The aim is to find the share of N replaced by C at which ScN (rock salt) has a lattice parameter a of 4.666 Å (tolerance 0.009 Å). Calculations were run with r2SCAN+D3(BJ) in the unnamed plane-wave code. The available settings are limited to 0, 25, 50, 75 and 100 %.

Starting at 50 %, the value obtained is 4.569 Å. The value is below the target. With only one point the direction is unclear, so 100 % is tried next, giving 4.660 Å. The result falls within the tolerance, which completes the search.